## Selection among crystals of space group Fm-3m by band gap

Among 10 crystals of space group Fm-3m, which one has a band gap of 9.0 eV, to within 0.3 eV? Candidates are calculated one after the other with HSE06 in VASP 6.6.1. Prior to these calculations, all structures were relaxed with PBEsol.

Each candidate is listed below together with its mean atomic mass, which is already known.

```
candidate   mean atomic mass (u)
Cs2InAgBr6                 96.79
K2NaScF6                   26.01
Cs2CdHgBr6                105.82
Rb2TiCl6                   47.94
Cs2TiCl6                   58.49
NaPF6                      20.99
K2TiCl6                    37.64
Cs2NaScCl6                 54.65
Cs2KHoCl6                  68.25
Na2TiCl6                   34.06
```

Among crystals of space group Fm-3m, a higher mean atomic mass has mostly been found together with a smaller band gap in earlier results, and the search is directed accordingly.

1. For Cs2NaScCl6, the first crystal considered, the calculation gives 5.6 eV.
2. Being below the target, this result points to a crystal with a lower mean atomic mass. NaPF6, whose mean atomic mass is 20.99 u, gives 9.6 eV.
3. Fitting a straight line to the last two points gives a mean atomic mass of roughly 26.04 u for the target. Among the candidates left, K2NaScF6, with 26.01 u, is closest. Its result is 9.1 eV.

The value agrees with the target of 9.0 eV within the tolerance, so this crystal is the one being looked for.